How the biaxial strain in the (100) plane can bring Ti3VO8 (Cmmm) to a wanted density

Using MACE 0.3.16 with MACE-MPA-0, runs at several settings were made to find the biaxial strain in the (100) plane at which the density of Ti3VO8 (Cmmm) is 4.09 g/cm³, within 0.02 g/cm³. Only the settings -2.4, -1.2, 0, +1.2 and +2.4 % were available for the runs.

A first run was made at 0 % and gave 4.20 g/cm³. It is known that stretching a crystal usually lowers its density. As the current value was too high, this pointed towards +2.4 %, and that run returned 4.04 g/cm³. A linear estimate from the last two runs puts the target near +1.7 %, so I chose the nearest available setting, +1.2 %, where the result is 4.12 g/cm³. Neither +1.2 % nor +2.4 % meets the tolerance, although the target of 4.09 g/cm³ lies between their results and the two settings are neighbours. The closest result is 4.12 g/cm³, from +1.2 %. Drawing a straight line between both results gives about +1.7 % for the target.